**Matching a target band gap within crystals that contain arsenic**

Using revPBE in Quantum ESPRESSO 7.5, I calculate the band gap of one candidate at a time, looking among 9 crystals that contain arsenic for a value of 1.170 eV within 0.060 eV. I used structures that had already been relaxed with PBEsol. For guidance, here is the mean atomic mass of each candidate, known beforehand.

```
candidate    structure  mean atomic mass (u)
Al2AsP             R3m                  40.0
Cu2AsCl           P3m1                  59.4
Ga3SbAsP          Imm2                  72.8
Al2GaAs2P         P3m1                  50.8
Al4AsP3            R3m                  34.5
Ga4As3N          P-43m                  64.7
Al3SbAsP          Imm2                  51.4
GaAs       zinc blende                  72.3
In3SbAsP          Imm2                  95.4
```

Earlier results for crystals that contain arsenic show that those with a higher mean atomic mass mostly have a smaller band gap. I use this to guide the choice. First, Ga4As3N: 0.000 eV. That is too low, so I turn to a crystal with a lower mean atomic mass: Al4AsP3, at 34.5 u. It gives 1.371 eV. Drawing a straight line through the last two points, I expect the target at a mean atomic mass of roughly 38.9 u. I pick Al2AsP (40.0 u) and get 1.428 eV. The run for Al2AsP goes against the tendency. Other factors besides the mean atomic mass matter. Since we are above the target, we move to a higher mean atomic mass. Al3SbAsP, at 51.4 u, gives 1.162 eV. This crystal meets the target, which ends the search after four runs.